This section describes a search for the share of Bi replaced by Sb that brings the density of LaBi (rock salt) to 7.99 g/cm³, with a tolerance of 0.09 g/cm³. All runs use PBEsol in CP2K 2026.2. Runs are possible at the following settings only: 0, 25, 50, 75 and 100 %.

The first run is made at 100 % and gives 6.32 g/cm³.
The first run was made at the extreme setting of the range, and the value obtained there was too low. Only settings on one side remain, so 75 % is run next. It gives 6.77 g/cm³.
From a linear estimate based on the last two results, the target is expected near 7 %. The closest setting that can be used is 0 %, where 8.03 g/cm³ is obtained.
This result is accepted as within the tolerance, and the search is concluded.